Calculations with PBEsol in VASP are used to locate the biaxial strain in the (010) plane at which Co4Ni2Ru (Cm) has a density of 10.162 g/cm³, within 0.020 g/cm³. Calculations are available only at -1.6, -0.8, 0, +0.8 and +1.6 %.

Beginning at +0.8 %, the calculation returns 9.836 g/cm³. It is known that stretching a crystal usually lowers its density. Given a result that is too low, the search continued with 0 %, which gave 9.943 g/cm³.

A straight line through the last two runs reaches the target at about -1.64 %. The nearest available setting is -1.6 %, which gives 10.153 g/cm³. The result is close enough to 10.162 g/cm³ to lie within the tolerance, so the search stops here.